The task is to find, among 14 crystals that contain cadmium, a crystal whose band gap is 0.51 eV to within 0.09 eV. Each candidate is calculated in turn with LDA, using SIESTA. The table below lists the mean nearest-neighbour distance of every candidate, taken from earlier calculations.

| candidate | structure | mean nearest-neighbour distance (Å) |
|---|---|---|
| CdGeAs2 | I-42d | 2.4826 |
| MgCd2F6 | P-3m1 | 2.1824 |
| Ga2CdO4 | spinel | 2.0185 |
| CdHgTeSe | P3m1 | 2.6559 |
| CdPb5Se2S4 | Amm2 | 2.7389 |
| Mg2ZnCdS4 | Cm | 2.3832 |
| CdHg2S3 | P3m1 | 2.5221 |
| MgCd2S3 | Pmn2_1 | 2.4670 |
| Cs2CdHgCl6 | Fm-3m | 2.7902 |
| Mg2Zn3CdTe2Se4 | Cm | 2.4929 |
| Sc2Cd3SnO8 | Cm | 2.0644 |
| Mg2ZnCdO4 | P4/mmm | 2.1744 |
| BeCd2HgSe4 | Pmm2 | 2.4213 |
| ZnGa4CdO8 | F-43m | 1.9881 |

The choice of candidates is guided by earlier results for crystals that contain cadmium, in which a larger mean nearest-neighbour distance mostly comes with a smaller band gap.

1. The calculation for Sc2Cd3SnO8, our first candidate, yields 1.08 eV.
2. Too high. A crystal with a larger mean nearest-neighbour distance should bring us closer, so we try MgCd2F6 with 2.1824 Å, which gives 3.35 eV.
3. The rule of thumb fails for MgCd2F6, whose result lies further from the target than before. The mean nearest-neighbour distance alone does not settle the matter, and we carry on. Because the value is above the target, we look for a larger mean nearest-neighbour distance and take Cs2CdHgCl6 (2.7902 Å). Its result is 0.57 eV.

With this result the search is over, because this crystal is the one being sought.